Which of 11 crystals that contain oxygen has an electronic permittivity of 4.75, within 0.09? Candidates are calculated one at a time, using PBE in the unnamed code. The geometries are PBEsol-relaxed.

The minimum direct gap of every candidate is known from earlier calculations. It is listed below.

| candidate | structure | minimum direct gap (eV) |
|---|---|---|
| Li2PNO2 | Cmc2_1 | 5.926 |
| Si3GeO8 | C2/m | 3.902 |
| MgGeO3 | R-3 | 4.140 |
| Na6S5O | P31m | 1.309 |
| SnO2 | I4_1/amd | 1.955 |
| TiO2 | I4_1/amd | 2.479 |
| TiSi2O6 | C2 | 4.365 |
| Ag2SO4 | Fddd | 1.486 |
| ZrO2 | I4_1/amd | 4.179 |
| Na2SO4 | Fddd | 5.231 |
| Na2CO3 | C2/m | 4.141 |

Earlier results for crystals that contain oxygen show a trend. Those with a larger minimum direct gap mostly have a lower electronic permittivity. This guides the choice.

The first candidate is TiO2. Its electronic permittivity comes out at 6.60.

The value lies above the target. A candidate with a larger minimum direct gap is needed. TiSi2O6, at 4.365 eV, gives 2.87.

The linear estimate calls for a minimum direct gap near 3.414 eV. The closest remaining candidate is Si3GeO8, with 3.902 eV. The result is 3.66.

The search ends without a match. Based on the results so far and the rule that guided the search, the wanted crystal should have a minimum direct gap between 2.479 eV and 3.902 eV. No untried candidate falls in that range. The closest result was that of Si3GeO8, at 3.66.